### Matching a desired estimated Vickers hardness within a set of crystals of four elements

To find a crystal among 12 crystals of four elements whose estimated Vickers hardness is 14.4 GPa, within 0.4 GPa, we run PET-OMAD-S calculations in UPET 0.3.1 for one candidate at a time. The following table gives the bulk modulus of the candidates, as found in earlier calculations.

| candidate | structure | bulk modulus (GPa) |
|---|---|---|
| Al2Ga4Sb3P3 | P3m1 | 60 |
| Al5InSb5As | Cm | 51 |
| Al3In3PN5 | P3m1 | 133 |
| AlIn2SbAs2 | Cm | 53 |
| Al4SbAs2P | I-42m | 66 |
| AlGaIn2As4 | P3m1 | 59 |
| AlB2SbP2 | P3m1 | 105 |
| Ga4In2As3P3 | Cm | 66 |
| Si3GeSnC3 | C2 | 146 |
| AlGa2SbP2 | P3m1 | 68 |
| B4Sb2AsP | Cm | 122 |
| Ga2InAs2P | Imm2 | 63 |

The choice is guided by a trend seen in earlier results for crystals of four elements: a higher bulk modulus mostly comes with a higher estimated Vickers hardness.

Starting with Al5InSb5As, we obtain 4.0 GPa. The value lies below the target, so the next candidate should have a higher bulk modulus. We choose Si3GeSnC3 (146 GPa) and obtain 14.6 GPa. This is the crystal that was sought, so the search ends here.